## Finding the share of S replaced by Se that gives BiSCl (Pnma) a set volume per atom

The aim is to find the share of S replaced by Se that gives BiSCl (Pnma) a volume per atom of 27.0 Å³, to within 0.1 Å³. We run calculations with PBE+D3(BJ) in Quantum ESPRESSO 7.5 to find it. The runs are limited to 0, 25, 50, 75 and 100 %.

The first result, at 0 %, is 25.2 Å³. The search started at one end of the range, and the result was too low. That leaves only the settings on one side. I chose 50 % for the next run. The result was 26.5 Å³. A linear estimate from the last two runs gives about 69 %. The closest setting we have is 75 %. The run there gives 27.1 Å³. So the target of 27.0 Å³ is met within the tolerance. It took three runs.

The table below lists all runs in the order they were made.

```
share replaced (%)  volume per atom (Å³)
0                                   25.2
50                                  26.5
75                                  27.1
```